The task is to determine at which share of Br replaced by Cl the mean nearest-neighbour distance of Cs2Mg2I3Br3 (Pm) comes to 2.877 Å within 0.006 Å. Each run is a PBEsol calculation in VASP 6.6.1. Only the settings 0, 33.3, 66.7 and 100 % are open to calculation, so the search proceeds over this list alone.

We begin at 100 % and obtain 2.854 Å.

The first run sat at the very edge of the available settings, and its value came out too low. That leaves only one direction in which to move, so the next run uses 66.7 %. The result is 2.873 Å.

That settles it: 66.7 % gives 2.873 Å, which meets the target of 2.877 Å after two runs.